Among 10 crystals that contain sulfur, which one reaches a minimum direct gap of 1.614 eV, within 0.020 eV? We calculate the minimum direct gap with HSE06 in the unnamed code, candidate by candidate. Structure relaxation was done separately, with r2SCAN+D3(BJ).

For each candidate, the mean atomic mass is already known:

| candidate | mean atomic mass (u) |
|---|---|
| PtS2 (CdI2 type) | 86.4 |
| AlGa2In3Se3S3 (Cm) | 70.3 |
| HfSeS (P2/m) | 96.5 |
| Li3AlGa2Se3S3 (Cm) | 43.4 |
| WMoS4 (P-3m1) | 68.0 |
| ZrSeS (P2/m) | 67.4 |
| GaInSeS (P-6m2) | 73.9 |
| SnSeS (P2/m) | 76.6 |
| BiSbTe2S (R3m) | 123.6 |
| Au2SO4 (Fddd) | 70.0 |

Among crystals that contain sulfur, a higher mean atomic mass mostly goes with a smaller minimum direct gap. Earlier results show this. It guides which candidate to try next.

We start with HfSeS. The result is 1.505 eV.

We are below the target. We pick a crystal with a lower mean atomic mass. That is PtS2, with 86.4 u, and it gives 1.598 eV.

This is the crystal we wanted. No further candidates are needed.